**Finding the biaxial strain in the (0001) plane that gives In3Ag7 (P3m1) a chosen mean nearest-neighbour distance**

This example asks at which biaxial strain in the (0001) plane the mean nearest-neighbour distance of In3Ag7 (P3m1) equals 2.9104 Å, to within 0.0004 Å. We answer it by calculations in VASP with PBE+D3(BJ). Calculations are available only at the following settings: -2.25, -1.5, -0.75 and 0 %.

At -1.5 %, the first calculation gives 2.9076 Å. The value so far is too low. Since stretching a crystal usually moves its atoms apart, the next setting should lie on the side this indicates, so we try 0 %. It gives 2.9123 Å.

From a straight line through the two most recent results, the target lies at about -0.61 %. So the next run is at -0.75 %, the nearest available setting. It gives 2.9101 Å. The result lies within the tolerance, so no further runs are needed.

For reference, the runs described above are collected in the following table, in the order they were carried out.

| strain (%) | mean nearest-neighbour distance (Å) |
|---|---|
| -1.5 | 2.9076 |
| 0 | 2.9123 |
| -0.75 | 2.9101 |